For MnFeNi6 (P4/mmm), which pressure gives a lattice parameter a of 3.536 Å, within 0.002 Å? I find out by running MEAM calculations in LAMMPS 22 Jul 2025. You can choose among 0, 2, 4 and 8 GPa, since these are the settings at which runs can be done.

The first calculation is at 0 GPa. It gives 3.553 Å. The value so far is too high. Since pressure usually shortens the lattice parameters, I know which side to search on, and I try 2 GPa next. It gives 3.540 Å. That step was in the right direction, though too small. At 8 GPa, further along, I get 3.505 Å. 2 GPa and 8 GPa enclose the target, so 4 GPa comes next. It gives 3.528 Å. The search ends without a match. The target of 3.536 Å lies between the results for 2 GPa and 4 GPa, which are neighbours, yet both miss the tolerance. I report 2 GPa as the closest, with 3.540 Å. Interpolating linearly between the two gives about 2.7 GPa.